# Search over strain along [010] under uniaxial stress for a chosen transverse strain of BaSrCl2F2 (Imma)

This entry records a search over strain along [010] under uniaxial stress for BaSrCl2F2 (Imma). The target is a transverse strain of -0.14 %, within 0.03 %, and each run is a PET-MAD-S 1.6 calculation in UPET. The available runs cover -1, -0.5, +0.5 and +1 % and nothing in between.

My first calculation is at +1 %. It gives -0.32 %. With the value too low, I used what is known from physics: a crystal that is stretched in one direction usually shrinks across it. That pointed me to -0.5 %, and the run gave 0.16 %. From a straight line through the last two runs I expect the target near +0.44 %, so I go to +0.5 %, the closest available. The result is -0.16 %. That is within the tolerance, so I ended the search here after three runs.